**Searching films that contain indium for a chosen ionisation energy**

Among 10 films that contain indium, we looked for a crystal whose ionisation energy came to 5.14 eV, to within 0.03 eV, running r2SCAN+D4 in VASP 6.6.1 for one candidate at a time. The structures we used had already been relaxed with PBEsol, a different method from the one used here. Here is the band gap for each candidate, as known from earlier calculations.

```
candidate	crystal structure	film	band gap (eV)
InS(001)	Pnnm	7.9 Å	1.6
In4SbPN2(100)	–	8 Å, Sb at the surface	1.3
InAlSb2(11-20)	P3m1	6.7 Å	0.7
InAs(110)	–	9 Å, As at the surface	1.2
Al3InN4(11-20)	P3m1	8.0 Å	1.8
GaIn2SbAs2(11-20)	P3m1	6.5 Å	0.5
In2AsN(110)	–	9 Å, N at the surface	0.2
In4AsPN2(100)	–	8 Å, As at the surface	1.2
In2O3(0001)	R-3c	9.7 Å	2.0
GaInN2(11-20)	P3m1	10.1 Å	1.0
```

Earlier results for films that contain indium showed that those with a larger band gap mostly had a higher ionisation energy. We used that to guide the choice.

We started with In4SbPN2(100), which gave 5.26 eV. That was too high, so the next crystal had a smaller band gap. It was InAs(110), with 1.2 eV, and it gave 5.14 eV. So this crystal was the one, and the search ended.